At what pressure would the density of LiBS2 (R3m) reach 2.39 g/cm³, within 0.01 g/cm³? Calculations with AM05 in SIESTA were used to find out. Only a fixed set of settings was available for the simulations: 0, 2, 4, 6 and 8 GPa.

A first calculation at 0 GPa yielded 2.25 g/cm³.
The value so far was too low. Since pressure raises the density, the next run used 4 GPa, which gave 2.39 g/cm³.
The value was within the tolerance of the target, which ended the search after two runs.